Out of 12 crystals that contain gallium, the goal is one with a longitudinal speed of sound of 4.113 km/s, within 0.090 km/s. Candidates are calculated one after another with PET-OMat-S in UPET. For each candidate, the mean nearest-neighbour distance is known from earlier work. The table lists them.

```
candidate	structure	mean nearest-neighbour distance (Å)
AlGaInAs3	P3m1	2.5285
AlGa5As2N4	Cm	2.0517
AlGa5As5P	Pm	2.4546
GaInO3	P6_3/mmc	2.0179
AlGaIn2As2P2	Pmm2	2.4794
Li4Al2Ga4GeSn	Cm	2.6580
Y5Ga2N7	R3m	2.1469
Al2Ga3InN6	C2/m	2.0674
Al2GaTe3	C2/m	2.8662
AlGaIn8As8P2	Pm	2.5901
Al2Ga2P3Cl3	C2	2.3684
GaIn3N4	P-43m	2.0671
```

Looking at earlier results for crystals that contain gallium, the ones with a larger mean nearest-neighbour distance mostly show a lower longitudinal speed of sound, so the mean nearest-neighbour distance serves as a guide in the choice.

The calculation for AlGa5As5P, the first candidate, gives 5.017 km/s. That is too high, so the next candidate should have a larger mean nearest-neighbour distance: Li4Al2Ga4GeSn, with 2.6580 Å. It gives 4.126 km/s. The answer is Li4Al2Ga4GeSn, with 4.126 km/s, found after two runs.